**Determination of the pressure at which Nb3WO8 (Cmmm) attains a specified change in volume per atom**

At which pressure does the change in volume per atom of Nb3WO8 (Cmmm) come to −4.1 %, to within 0.1 %? This is answered here by r2SCAN calculations using VASP. Runs are limited to the following settings: 3, 6, 9 and 12 GPa.

The search is begun at 6 GPa, where −2.2 % is found. This is too high. Since one run does not show which direction to take, a second run is made at 3 GPa, giving −1.1 %. The last two runs, joined by a straight line, put the target at roughly 11.2 GPa. The run is made at 12 GPa, the nearest available setting, and gives −4.1 %. Agreement with the target within the tolerance is reached, and the search is closed, three runs having been made.